The question is which of 9 crystals that contain strontium has a mean nearest-neighbour distance of 3.11 Å, within 0.04 Å. The mean nearest-neighbour distance is calculated with WC in SIESTA 5.4.2, one candidate at a time.

The mean atomic mass of each candidate is already known and is listed below.

| candidate | structure | mean atomic mass (u) |
|---|---|---|
| SrO2 | I4/mmm | 40 |
| SrCdF4 | P4/mmm | 46 |
| SrTl | CsCl type | 146 |
| SrFeO2 | P4/mmm | 44 |
| SrCd2S3 | Cmmm | 68 |
| BaSrZr2O6 | I-42m | 50 |
| SrH2 | Pnma | 30 |
| Sr2PdO3 | Immm | 55 |
| SrSe | rock salt | 83 |

Among crystals that contain strontium, a higher mean atomic mass has mostly gone with a larger mean nearest-neighbour distance in earlier results. That guided the choice here.

SrCdF4 comes first. The calculation gives 2.39 Å. Below the target. SrCd2S3 has a higher mean atomic mass, 68 u, and gives 2.62 Å. Too low. I moved to a higher mean atomic mass with SrSe (83 u), which gives 3.10 Å. This is the crystal in question. The search is finished after three runs.